# Finding a crystal with a given band gap among crystals of space group P-4m2 that contain selenium

Here is the question. Which of these 13 crystals of space group P-4m2 that contain selenium has a band gap of 2.38 eV, within 0.10 eV? We calculate the band gap one candidate at a time, with mBJ in VASP 6.6.1. All structures had already been relaxed with PBEsol. The values here were calculated on those structures.

We do know the mean atomic mass of every candidate. The table lists it:

| candidate | mean atomic mass (u) |
|---|---|
| Zn6SeS5 | 53 |
| Hg2TeSe | 152 |
| MgZnSe2 | 62 |
| Zn2SeS | 60 |
| Zn4Te3Se | 90 |
| Mn2SeO | 51 |
| HgCdSe2 | 118 |
| Cd2TeSe | 108 |
| Pb2TeSe | 155 |
| Zn2TeSe | 84 |
| Zn6Te3SeS2 | 77 |
| Hg2SeS | 128 |
| Cd4Te3Se | 114 |

Earlier results for crystals of space group P-4m2 that contain selenium show a trend. Those with a higher mean atomic mass mostly have a smaller band gap. We use this to guide the choice.

The search begins with Cd4Te3Se. Its band gap is 1.72 eV.

That is too low. So we want a crystal whose mean atomic mass is lower. We take Zn4Te3Se, with a mean atomic mass of 90 u. It gives 2.36 eV.

That result falls inside the tolerance. The search ends here with this crystal, after two runs.